### Finding the biaxial strain in the (10-10) plane that gives MoP (WC type) a chosen maximum zone-centre phonon frequency without LO shift

For MoP (WC type), we search for the biaxial strain in the (10-10) plane that brings the maximum zone-centre phonon frequency without LO shift to 399 cm⁻¹, accepting any result within 2 cm⁻¹. All runs use PBEsol in GPAW. Runs are available at 0, +1.5, +3 and +4.5 % and at no other settings.

The search opens with a run at 0 %, which gives 412 cm⁻¹. With the first run at a limit of the range and its value too high, the remaining choices all lie on one side. The run at +3 % yields 385 cm⁻¹. At +1.5 %, the available setting closest to the linear estimate of +1.4 % from the last two runs, the result is 398 cm⁻¹. The result is close enough to the target of 399 cm⁻¹, and no further runs are needed.

The following table gathers the runs described above, kept in the order in which they were done.

```json
[
  {"strain (%)": 0, "max. phonon at Γ, no LO shift (cm⁻¹)": 412},
  {"strain (%)": 3, "max. phonon at Γ, no LO shift (cm⁻¹)": 385},
  {"strain (%)": 1.5, "max. phonon at Γ, no LO shift (cm⁻¹)": 398}
]
```